### Screening crystals that contain lithium for a wanted mean nearest-neighbour distance

Target: a mean nearest-neighbour distance of 2.55 Å, within 0.05 Å, for one of 12 crystals that contain lithium. Calculations are done one at a time with PBE in the unnamed plane-wave code. The mean atomic mass, already known, is listed for each candidate:

```
candidate           structure  mean atomic mass (u)
Li4Ge2Se5S                 P1                 49.99
LiNO3                    R-3c                 13.79
NaLiMgMn3O8               R3m                 24.79
NaLiSn4As4               P2/m                 80.45
Li2TaPO6                   R3                 32.18
LiH2ClO                  Cmcm                 12.08
LiCl                rock salt                 21.20
Li2AuCl3                P-3m1                 52.87
LiZrTa               P6_3/mmc                 93.04
Li2Pd3Se8S               R-3m                 71.21
BaLiF3       cubic perovskite                 40.25
KLiPdBr4                 Pmmm                 67.44
```

Guide for the choice: in earlier results for crystals that contain lithium, mean atomic mass and mean nearest-neighbour distance mostly rise together. First candidate: Li2TaPO6, with a mean nearest-neighbour distance of 1.80 Å. The result lies below the target. The next candidate therefore has a higher mean atomic mass: Li2Pd3Se8S, at 71.21 u, which gives 2.53 Å. This crystal fits the target, and the search ends after two runs.